The question addressed here is at which strain along [1-100] under uniaxial stress the transverse strain of Si5Ge2SnC4 (P3m1) reaches 0.547 %, within 0.050 %, and it is answered by GFN1-xTB calculations in tblite 0.8.0. Calculations are available only at -2.4, -1.2, +1.2 and +2.4 %, so the answer can be given only in terms of these settings.

A first calculation at +2.4 % gives a value of -0.523 %. It is established that a crystal that is stretched in one direction usually shrinks across it. As the value found up to this point is too low, the search continued at +1.2 %, where the calculation gave -0.266 %. A linear estimate from the two latest runs gives about -2.6 % for the target, and the nearest available setting, -2.4 %, produces 0.566 %. Since this agrees with the target of 0.547 % within the tolerance, no further runs are needed.